## Setting the minimum direct gap of Sn2P2O7 (P2_1/c) through the biaxial strain in the (001) plane

The minimum direct gap of Sn2P2O7 (P2_1/c) is to be brought to 4.97 eV, within 0.02 eV. The required biaxial strain in the (001) plane is found by runs with PBE0@PBE, done in GPAW. Before these calculations, the structures had been relaxed with PBEsol. Available settings: -1.5, 0, +1.5 and +3 %. No other settings can be run.

First, 0 % is tried. It gives 5.07 eV. Too high a value is obtained. One run does not show the direction. A second run is therefore made at -1.5 %, with 4.98 eV. The target of 4.97 eV is therefore reached within the tolerance. The search stops here.